**Exercise: searching films that contain arsenic for a wanted ionisation energy**

Which crystal has an ionisation energy of 5.48 eV, within 0.02 eV? There are 8 films that contain arsenic to choose from. We calculate the ionisation energy for one at a time, with r2SCAN in VASP 6.6.1. The table lists the mean nearest-neighbour distance for each candidate. These values come from earlier calculations.

| candidate | crystal structure | film | mean nearest-neighbour distance (Å) |
|---|---|---|---|
| GaIn4As5(100) | I-4 | 9.5 Å | 2.6147 |
| AlIn2SbAs2(100) | Imm2 | 8.7 Å | 2.5758 |
| InAs(10-10) | wurtzite | 7.4 Å | 2.5987 |
| BAs(110) | zinc blende | 6.8 Å | 2.0245 |
| BeSiAs2(110) | I-42d | 7.5 Å | 2.2523 |
| MgCdAsCl(11-20) | P3m1 | 6.6 Å | 2.4884 |
| AlGa2As2P(010) | Imm2 | 17.8 Å | 2.3893 |
| YAsO4(001) | I4_1/a | 11.1 Å | 1.8039 |

To choose, we look at earlier results for films that contain arsenic. There, a lower ionisation energy mostly goes with a larger mean nearest-neighbour distance.

Start with AlIn2SbAs2(100). Its ionisation energy is 5.09 eV.

We are too low. A crystal with a smaller mean nearest-neighbour distance should help. AlGa2As2P(010) has 2.3893 Å and gives 5.41 eV.

A linear estimate from the last two results gives a mean nearest-neighbour distance of about 2.3485 Å. Among the crystals left, BeSiAs2(110) is nearest, at 2.2523 Å. There we get 5.48 eV.

The calculation for BeSiAs2(110) gives 5.48 eV, within the tolerance. The answer is BeSiAs2(110), found after three runs.